### The biaxial strain in the (001) plane at which SrHfO3 (Pnma) reaches the wanted density

We looked for the biaxial strain in the (001) plane that brings the density of SrHfO3 (Pnma) to 7.305 g/cm³, with a tolerance of 0.020 g/cm³, using PET-OMat-S in UPET. Only the settings 0, +1.2, +2.4 and +3.6 % were possible for the runs.

At 0 %, the result is 7.525 g/cm³. So far the value is too high. We know that stretching a crystal usually lowers its density, so the next step was +2.4 %, which gave 7.308 g/cm³. This meets the target of 7.305 g/cm³ within the tolerance, which ends the search.